### Tuning the mean nearest-neighbour distance of BiTeI (single layer) through the biaxial strain in its plane

The aim of this part of the work was to locate the biaxial strain in its plane for which the mean nearest-neighbour distance of BiTeI (single layer) equals 3.160 Å within a tolerance of 0.001 Å. The calculations were carried out with MACE-MPA-0 in MACE 0.3.16. Since runs are possible only at -1, 0, +1 and +2 %, the answer is restricted to these values.

The search started from 0 %, which gives a value of 3.143 Å. It is known that stretching a crystal usually moves its atoms apart. As the current result was too low, this pointed to +1 % as the next setting, and the run there gave 3.151 Å. From a linear estimate through the previous two runs, the target should lie at about +2.1 %. The closest setting that can be used is +2 %, and it gives 3.159 Å. The result is thus within the tolerance, and the search concluded after three runs in total.